The aim is to locate the strain along [100] under uniaxial stress for which the transverse strain of Ca2Li2SbAs (Pmm2) comes to 0.16 % within 0.02 %, using PET-MAD-S 1.6 in UPET. Runs are only possible at -2.4, -1.2, +1.2 and +2.4 %, so the answer has to come from one of those settings.

The first run, at -1.2 %, gives 0.08 %. Because a crystal that is stretched in one direction usually shrinks across it, a result that is too low points toward -2.4 %. Running that setting gives 0.17 %. That is within the tolerance of the target, so the search stops here. For exactly 0.16 %, the interpolation between runs points to roughly -2.27 %.